# Finding the biaxial strain in the (001) plane that gives MgO (rock salt) a target minimum direct gap

The question here is which biaxial strain in the (001) plane brings the minimum direct gap of MgO (rock salt) to 6.546 eV within 0.008 eV, and we address it with HSE06 in VASP 6.6.1. The crystal structures used here had been relaxed beforehand with a different method, PBEsol. Because the runs could be performed only at -1.5, -1, -0.5 and 0 %, the search for the wanted value is restricted to these settings.

At 0 %, the initial run gives 6.429 eV.

With the first run at a limit of the range and its value too low, the search could move in one direction only. It turned next to −1 %, and the result was 6.544 eV. The result falls within the tolerance, which ends the search after two runs.